### The minimum direct gap of crystals with the half-Heusler structure: looking for a match

The task is to find, among 14 crystals with the half-Heusler structure, a crystal with a minimum direct gap of 4.3 eV give or take 0.1 eV. We work through the candidates one by one, using r2SCAN in VASP.

The table below gives the mean nearest-neighbour distance for each candidate, taken from earlier calculations.

\begin{tabular}{lr}
\hline
candidate & mean nearest-neighbour distance (Å) \\
\hline
TiIrSb & 2.66 \\
KNaO & 2.60 \\
CeSO & 2.63 \\
ZrAlAu & 2.72 \\
ZrNF & 2.24 \\
YNiBi & 2.80 \\
TaGaPt & 2.61 \\
TaTlPt & 2.72 \\
TaIrSi & 2.56 \\
TiCoSb & 2.53 \\
TiRuTe & 2.64 \\
VFeBi & 2.55 \\
TiRhSb & 2.65 \\
ThNiSn & 2.84 \\
\hline
\end{tabular}

Among crystals with the half-Heusler structure, a larger mean nearest-neighbour distance usually goes with a smaller minimum direct gap, according to earlier results. This helps us decide which candidate to try next. Starting with ThNiSn, we find a minimum direct gap of 0.5 eV. That is too low, so next we take a crystal with a smaller mean nearest-neighbour distance: ZrNF, whose mean nearest-neighbour distance is 2.24 Å. It gives 4.3 eV. This crystal matches the target of 4.3 eV, so the search ends after two runs.